## Minimum optical phonon frequency across a set of crystals of space group P2_1/m

We search 12 crystals of space group P2_1/m for a minimum optical phonon frequency of 33.5 cm⁻¹, within 3.0 cm⁻¹, calculating one candidate at a time with LDA in CP2K. The following table gives each candidate with its volume per atom, taken from earlier calculations.

| candidate | volume per atom (Å³) |
|---|---|
| ScSbTe2Se | 28.4 |
| SiGe3 | 21.2 |
| SiGeSn2 | 26.5 |
| InSbTe2Se | 28.8 |
| TiS3 | 17.2 |
| SiGe | 20.6 |
| ZnSnO2 | 14.4 |
| SnP2 | 21.3 |
| SnBiSbTe4 | 31.8 |
| ZrTiSi2 | 15.6 |
| MoO3 | 11.8 |
| SbAsTe2Se | 27.5 |

Among crystals of space group P2_1/m, a larger volume per atom has mostly gone with a lower minimum optical phonon frequency in earlier results, and the search uses this as a guide. The first candidate is SiGe, with a minimum optical phonon frequency of 84.8 cm⁻¹. Above the target, the search moves to a larger volume per atom and takes InSbTe2Se (28.8 Å³). This gives 46.4 cm⁻¹. A straight line through the last two results puts the target at a volume per atom of about 31.6 Å³. Of the remaining candidates, SnBiSbTe4 comes nearest (31.8 Å³) and gives 35.2 cm⁻¹. This crystal satisfies the tolerance and is the one looked for, and the search concludes after three runs.